We look for a crystal with an ionisation energy of 6.9 eV within 0.1 eV among 13 films with (001) faces. Each candidate gets its own TPSS calculation in VASP. The calculations start from structures already relaxed with PBEsol. The table below lists the band gap for each candidate, taken from earlier calculations.

| candidate | crystal structure | film | band gap (eV) |
|---|---|---|---|
| BaSnPbO4(001) | – | 13 Å, Pb at the surface | 2.433 |
| HfTiO4(001) | – | 7 Å, O at the surface | 3.190 |
| TaInO4(001) | P2/c | 5.2 Å | 3.023 |
| Ti2SeO3(001) | – | 9 Å, Se at the surface | 1.739 |
| HfO2(001) | P2_1/c | 10.3 Å | 4.043 |
| LuN(001) | rock salt | 11.7 Å | 0.165 |
| TiGeO4(001) | P2_1/c | 4.9 Å | 2.639 |
| BiS2(001) | C2/m | 22.0 Å | 1.175 |
| PbTe(001) | rock salt | 16.1 Å | 0.886 |
| TiO2(001) | – | 9 Å, O at the surface | 2.733 |
| Sr2TiO4(001) | I4/mmm | 6.3 Å | 2.056 |
| PbS(001) | rock salt | 17.7 Å | 1.007 |
| Si(001) | C2/m | 7.9 Å, H-capped | 1.144 |

Earlier results on films with (001) faces guide the search. In that group, crystals whose band gap is larger mostly have a higher ionisation energy.

First we compute PbS(001) and find an ionisation energy of 4.3 eV. We need a larger band gap and take HfTiO4(001), with 3.190 eV. It returns 7.2 eV. A straight line through the last two results places the target at a band gap of about 2.964 eV. Among the remaining candidates, TaInO4(001) comes nearest, with 3.023 eV, and gives 6.9 eV. The result satisfies the target 6.9 eV, so the search ends here. It takes three runs.